Which of 13 films with (110) faces has an electron affinity of 1.5 eV, within 0.1 eV? We calculate the electron affinity for one candidate at a time, with revTPSS in VASP 6.6.1. The atom positions and cell shapes come from an earlier relaxation with PBEsol.

Earlier calculations supply one number per candidate: its band gap. The table gives these numbers.

| candidate | crystal structure | film | band gap (eV) |
|---|---|---|---|
| TiSnS4(110) | Imma | 10.0 Å | 0.96 |
| LiInSe2(110) | I-42d | 6.3 Å | 2.08 |
| InAgS2(110) | I-42d | 8.2 Å | 1.36 |
| Zn5Se3O2(110) | – | 10 Å, O at the surface | 0.60 |
| Zn2SeO(110) | – | 8 Å, O at the surface | 0.68 |
| CdTe(110) | zinc blende | 13.8 Å | 1.48 |
| InN(110) | zinc blende | 14.1 Å | 0.32 |
| BaSrTe2(110) | – | 10 Å, Sr at the surface | 1.69 |
| Hg5Te3Se2(110) | – | 12 Å, Se at the surface | 0.33 |
| Rb2Ag5Br7(110) | – | 14 Å, Rb at the surface | 1.00 |
| LaSO(110) | Cmce | 8.0 Å | 2.16 |
| In2SbAs(110) | – | 9 Å, Sb at the surface | 0.68 |
| BaCdTe2(110) | – | 10 Å, Cd at the surface | 0.48 |

The choice follows a trend seen in earlier results for films with (110) faces. In these crystals, the electron affinity mostly falls as the band gap rises. A larger band gap usually means a smaller electron affinity. First up is InN(110), with an electron affinity of 4.8 eV. To bring the value down, we need a larger band gap. LiInSe2(110) has 2.08 eV and gives 3.7 eV. That is too high. So the next crystal should have a larger band gap. We pick LaSO(110), with 2.16 eV. It gives 1.5 eV. This crystal is the one that was sought, and the search stops.